**A search of films that contain gallium for a given surface energy**

Goal: a surface energy of 1.02 J/m², within 0.04 J/m², among 12 films that contain gallium. Candidates are run singly with LDA in SIESTA. The candidates and their mean nearest-neighbour distances, from earlier calculations:

| candidate | crystal structure | film | mean nearest-neighbour distance (Å) |
|---|---|---|---|
| GaInTe5(100) | I-4 | 7.9 Å | 2.67 |
| GaInTeS(100) | Pmn2_1 | 6.1 Å | 2.52 |
| AlGaAsN(11-20) | P3m1 | 5.3 Å | 2.01 |
| LiGaO2(010) | Pna2_1 | 9.6 Å | 1.83 |
| Ga3As2P(11-20) | P3m1 | 5.9 Å | 2.39 |
| Ga2O3(100) | C2/m | 17.9 Å | 1.86 |
| GaInBiSb(11-20) | R3m | 6.8 Å | 2.73 |
| GaInSb2(11-20) | P3m1 | 8.9 Å | 2.67 |
| GaSb(110) | zinc blende | 17.1 Å | 2.63 |
| TiGaSb(100) | Fdd2 | 7.9 Å | 2.65 |
| GaCuSe2(110) | I-42d | 7.9 Å | 2.36 |
| GaAs(110) | zinc blende | 10.0 Å | 2.43 |

Among films that contain gallium, a larger mean nearest-neighbour distance has mostly gone with a lower surface energy in earlier results. The search uses this to choose candidates.

Candidate one, GaInSb2(11-20), yields 0.50 J/m².

The result is below target. Next is GaCuSe2(110), with a smaller mean nearest-neighbour distance of 2.36 Å, giving 0.59 J/m².

To raise the value, AlGaAsN(11-20) (mean nearest-neighbour distance 2.01 Å, so smaller) is tried: 0.61 J/m².

The value is too low. LiGaO2(010), whose mean nearest-neighbour distance is smaller at 1.83 Å, gives 1.64 J/m².

A straight line through the last two results puts the target at a mean nearest-neighbour distance of about 1.94 Å. Closest among those left is Ga2O3(100) (1.86 Å), which gives 0.87 J/m².

The results and the guiding rule place the required mean nearest-neighbour distance between 1.83 Å and 1.86 Å, for a target of 1.02 J/m². No remaining candidate has a mean nearest-neighbour distance in that range, so the search ends here. The nearest value obtained was 0.87 J/m², for Ga2O3(100).